Matching the shear modulus to a target across crystals that contain silver

One of 13 crystals that contain silver is wanted whose shear modulus is 62 GPa within 2 GPa. The shear modulus comes from PBE runs in VASP 6.6.1, one crystal per run. The volume per atom of each candidate is known from earlier calculations:

```
candidate     structure  volume per atom (Å³)
AlAgPtIr           P4mm                 15.47
Sc2AgAu         Heusler                 19.96
CuAgCl2          P4/mmm                 19.77
CsRbInAgCl6       F-43m                 29.79
LiAg3Cl4          P-43m                 25.87
CsAgF2           P4/mmm                 22.53
Cs3KAg2Bi2           Pm                 43.96
AgPt3        Cu3Au type                 15.95
Li3Ag             Fm-3m                 16.74
AgPb3        Cu3Au type                 28.46
Na2AgSb            Cmcm                 26.85
MgAgP             P-62m                 17.72
Cs2GaAgCl6        P-3m1                 31.97
```

The volume per atom serves as a guide here, since earlier results for crystals that contain silver show that a larger volume per atom mostly comes with a lower shear modulus. We start with MgAgP and obtain 22 GPa. The value falls short of the target, so the next candidate has a smaller volume per atom. AgPt3, at 15.95 Å³, gives 63 GPa. The crystal fits the target 62 GPa. The search is finished.